**Screening crystals of space group R-3m that contain platinum for a target density**

The question is which of 15 crystals of space group R-3m that contain platinum has a density of 4.50 g/cm³, within 0.40 g/cm³. The density is calculated one candidate at a time with PBE in SIESTA. The table below lists the mean atomic mass of each candidate, which is already known.

```
candidate   mean atomic mass (u)
TiPtN2                      67.7
CuPt                       129.3
Ca3CdPt3Pb                 128.1
AlPt                       111.0
AuPt                       196.0
NiPtSi4                     61.0
Li2Al4NiPt                  46.9
Li2NiAg4Pt                  87.4
Li2Mg4NiPt                  45.6
Li2Cd4NiPt                  89.7
PtRh                       149.0
Ag4Pt                      125.3
Li2Zn4NiPt                  66.1
NiPt                       126.9
FePt                       125.5
```

For crystals of space group R-3m that contain platinum, earlier results link the mean atomic mass and the density. Where the mean atomic mass is higher, the density is mostly higher. This guides the selection.

The calculation for Ag4Pt comes first. It yields 12.16 g/cm³.

The result exceeds the target. So we choose Li2Al4NiPt, whose mean atomic mass is lower at 46.9 u. Its result is 5.77 g/cm³.

The target is lower than this result. A candidate with a lower mean atomic mass is therefore chosen. Li2Mg4NiPt, at 45.6 u, gives 4.67 g/cm³.

This crystal fulfils the target of 4.50 g/cm³. The search is complete.